The target is a volume per atom of 19.020 Å³ for ZnS (zinc blende), with a tolerance of 0.050 Å³. The setting varied is biaxial strain in the (110) plane. Each run is a PBEsol calculation in VASP. The settings that can be computed are -2, -1, 0, +1 and +2 %.

Starting at 0 % gives a value of 19.235 Å³.

A value that is too high calls for a change of setting. It is known that stretching a crystal usually gives it more volume. This points to -1 %. With -1 %, the value is 18.999 Å³.

The result meets the target within the tolerance. No further runs are needed.